Searching among crystals that contain tungsten for a given formation energy

Here we search 11 crystals that contain tungsten for a formation energy of -0.72 eV/atom, allowing 0.02 eV/atom either way. Every calculation is a PBE+D3(BJ) run in VASP 6.6.1, made for one candidate before moving on. The mean atomic mass of each candidate is already known and is given in the table below.

```json
[
  {"candidate": "Nb2W2Te3S5 (Pm)", "mean atomic mass (u)": 91.38},
  {"candidate": "WMo3Te2Se4S2 (Pm)", "mean atomic mass (u)": 92.24},
  {"candidate": "TaWSe2S2 (C2/m)", "mean atomic mass (u)": 97.81},
  {"candidate": "NbW2MoS8 (P3m1)", "mean atomic mass (u)": 67.75},
  {"candidate": "W3MoTe2Se3S3 (Pm)", "mean atomic mass (u)": 102.98},
  {"candidate": "PtW2S6 (P3m1)", "mean atomic mass (u)": 83.90},
  {"candidate": "TiW2MoTe3Se4S (Pm)", "mean atomic mass (u)": 103.52},
  {"candidate": "W2TeSe3 (Imm2)", "mean atomic mass (u)": 122.03},
  {"candidate": "Re2W3Se5S5 (Cm)", "mean atomic mass (u)": 98.61},
  {"candidate": "TiW3Se5S3 (P3m1)", "mean atomic mass (u)": 90.87},
  {"candidate": "NbWS4 (P-3m1)", "mean atomic mass (u)": 67.50}
]
```

Among crystals that contain tungsten, a higher mean atomic mass has mostly gone with a higher formation energy in earlier results, and this guides which candidate to try.

We begin with W3MoTe2Se3S3, and its formation energy is found to be -0.57 eV/atom. Too high, so a lower mean atomic mass is wanted. We take TiW3Se5S3 (90.87 u), which yields -0.78 eV/atom. The straight line through the last pair of results reaches the target at a mean atomic mass of about 94.33 u. We therefore take WMo3Te2Se4S2, whose mean atomic mass is 92.24 u, and find -0.60 eV/atom. The result is above the target. The next candidate should have a lower mean atomic mass, and Nb2W2Te3S5, at 91.38 u, gives -0.73 eV/atom. With this result we have found the crystal sought, and the search ends.